One by one, 14 crystals of four elements are calculated with EAM in LAMMPS 22 Jul 2025, with the goal of finding a density of 13.5 g/cm³ within 0.2 g/cm³. Each candidate's mean atomic mass, known beforehand, appears in the table below.

| candidate | mean atomic mass (u) |
|---|---|
| Fe6Co2Ni3Pt (Pm) | 68.67 |
| Al4CoNi2Pt (I4/mmm) | 59.92 |
| CoCuPdPt (Pmmm) | 105.99 |
| Fe7Co5NiPt (Amm2) | 67.10 |
| FeNiPdPt (P2/m) | 104.01 |
| Co2NiPdPt2 (C2/m) | 112.19 |
| Co2Ni2Pd3Pt (Amm2) | 93.70 |
| NiAuPdPt (Cm) | 139.29 |
| Fe3Co3Ni2Pd (P31m) | 63.13 |
| Co4Ni2Cu5Pt (Pmm2) | 72.16 |
| Fe2Ni4PdPt (Pmm2) | 81.00 |
| Fe4CoNi2Pd (Amm2) | 63.26 |
| CoNiPd2Pt2 (P2_1/m) | 120.10 |
| Ta4Co2WMo (P4/nmm) | 140.18 |

Earlier results for crystals of four elements show that those with a higher mean atomic mass mostly have a higher density. This trend guides the choice among the candidates.

The search starts with CoNiPd2Pt2, whose density is found to be 14.8 g/cm³. This is too high, so a crystal with a lower mean atomic mass is chosen next: FeNiPdPt, with a mean atomic mass of 104.01 u. It gives 13.4 g/cm³. The search thus ends with this crystal, which matches the target of 13.5 g/cm³ within the tolerance. In total it took two runs.